Among 13 crystals that contain aluminium, a crystal with a density of 3.36 g/cm³ (tolerance 0.09 g/cm³) is sought. Candidates are calculated one after the other with PBEsol+D3(BJ) using GPAW. The following table gives the mean atomic mass, already known, for every candidate.

<table>
<tr><th>candidate</th><th>mean atomic mass (u)</th></tr>
<tr><td>Al2Te3 (R3)</td><td>87.4</td></tr>
<tr><td>Al4AsP3 (Amm2)</td><td>34.5</td></tr>
<tr><td>GaAlSb2 (P3m1)</td><td>85.1</td></tr>
<tr><td>AlGa2B3As3N3 (P-62m)</td><td>38.8</td></tr>
<tr><td>Al5GaN6 (P31m)</td><td>24.1</td></tr>
<tr><td>Al3AsP2 (I-4m2)</td><td>36.3</td></tr>
<tr><td>AlSb (wurtzite)</td><td>74.4</td></tr>
<tr><td>GaAlP2 (R3m)</td><td>39.7</td></tr>
<tr><td>Al4Ga2As5P (P3m1)</td><td>54.4</td></tr>
<tr><td>CsKNaAlH6 (F-43m)</td><td>22.8</td></tr>
<tr><td>AlInAsP (R3m)</td><td>61.9</td></tr>
<tr><td>Al5GaAs3P3 (P3m1)</td><td>43.5</td></tr>
<tr><td>AlGa2As2P (I-4m2)</td><td>57.9</td></tr>
</table>

The choice is guided by earlier results for crystals that contain aluminium, in which the density is mostly higher where the mean atomic mass is higher.

Starting with Al4AsP3, the result is 2.78 g/cm³. The value falls short of the target. Next, Al5GaAs3P3 is chosen for its higher mean atomic mass (43.5 u), and 3.41 g/cm³ is obtained. The target, 3.36 g/cm³, is met by this crystal, which is therefore the one sought.